# Which value of the pressure brings Li5BrCl4 (Immm) to the wanted minimum direct gap

The question was what pressure brings the minimum direct gap of Li5BrCl4 (Immm) to 6.100 eV, give or take 0.010 eV. I searched for the answer with PBEsol in VASP. Any run I do has to be at one of 0, 2.5, 5, 7.5 and 10 GPa, as no other settings are possible.

My first run, at 10 GPa, gave 6.125 eV. The value from my first run was too high, and that run had used the last setting available in that direction. That left one side only, so I tried 7.5 GPa and got 6.100 eV. That falls within the tolerance, so I did not need further runs. It took two runs in all.